## Search among crystals that contain nitrogen for a target band gap

The target is a band gap of 0.91 eV, within 0.20 eV. The candidates are 10 crystals that contain nitrogen. Each run uses r2SCAN+D3(BJ) in GPAW on one candidate. These calculations start from structures relaxed with PBEsol. The mean atomic mass is known for all candidates. The table lists it.

```
candidate  structure  mean atomic mass (u)
Al2InN3        I-4m2                    35
Al4AsN3        P-43m                    28
GaAlN2         P-4m2                    31
GaAlN2        Pmc2_1                    31
In4AsN3        P-43m                    72
MgSiN2          R-3m                    20
Ge2N2O        Cmc2_1                    38
AlGaPN          P3m1                    35
Si2GeN4       P2_1/m                    26
SiGe4SnN8        R3m                    39
```

Among crystals that contain nitrogen, a higher mean atomic mass mostly goes with a smaller band gap. The search uses this to pick candidates.

Candidate 1 is GaAlN2 (Pmc2_1), with a band gap of 3.67 eV. The target is lower than this. A higher mean atomic mass is needed. SiGe4SnN8, with 39 u, yields 2.00 eV. Too high a value calls for a higher mean atomic mass. The next candidate is In4AsN3, at 72 u. The result is 0.00 eV. The search ends without a match. The results so far place the wanted mean atomic mass between 39 u and 72 u. None of the untried candidates has a mean atomic mass in that range. The closest result is that of In4AsN3, at 0.00 eV. The search used three runs in total.